Which of 12 crystals of space group P312 has a density of 13.09 g/cm³, within 0.20 g/cm³? We calculate the density for one candidate at a time with PBEsol in Quantum ESPRESSO. Each candidate's mean atomic mass is already known. It is listed below.

\begin{tabular}{lr}
\hline
candidate & mean atomic mass (u) \\
\hline
Ti3O & 39.90 \\
SiGeO4 & 27.45 \\
ZrMoN2 & 53.80 \\
Si3GeO8 & 23.74 \\
GaBiSeO6 & 50.41 \\
GaBiSO6 & 45.20 \\
AlGaCu2O4 & 35.97 \\
GaBiTeO6 & 55.81 \\
KMgNiIO6 & 34.50 \\
Hf6CO & 137.37 \\
Li2FeP2Te6 & 81.57 \\
SrMoSnO6 & 44.25 \\
\hline
\end{tabular}

In earlier results for crystals of space group P312, the mean atomic mass and the density mostly rise together. A higher mean atomic mass points to a higher density. This guides the search.

First candidate: SiGeO4. Result: 2.75 g/cm³. The result is below the target. Next is Hf6CO, whose mean atomic mass is higher, at 137.37 u. It gives 13.21 g/cm³. This crystal is the match. The search took two runs.